To identify which of 9 crystals that contain niobium has a Young's modulus of 62 GPa within 9 GPa, we compute the Young's modulus of individual candidates sequentially with PET-OMAD-S in UPET.

The following table gives the volume per atom of the candidates, taken from previous calculations.

| candidate | structure | volume per atom (Å³) |
|---|---|---|
| Nb2WMoSi8 | Cmm2 | 13.86 |
| ZrHfNbN3 | P3m1 | 11.22 |
| NbAu3SeS3 | R3m | 25.83 |
| Hf3NbAlSi3 | Pm | 16.75 |
| NbW2C3 | Immm | 10.52 |
| Ta5NbN6 | P-6 | 11.26 |
| NbSi | Cmmm | 15.45 |
| Hf6NbC4N3 | R3m | 11.75 |
| LiNbO2 | P6_3/mmc | 9.40 |

Among crystals that contain niobium, previous calculations indicate that a larger volume per atom generally accompanies a lower Young's modulus, and the selection is made accordingly.

1. The search starts with Ta5NbN6, which gives 440 GPa.
2. The result being too high, the search proceeds to NbAu3SeS3, whose volume per atom of 25.83 Å³ is larger. It returns 56 GPa.

This identifies the crystal sought, and no further candidates need to be examined.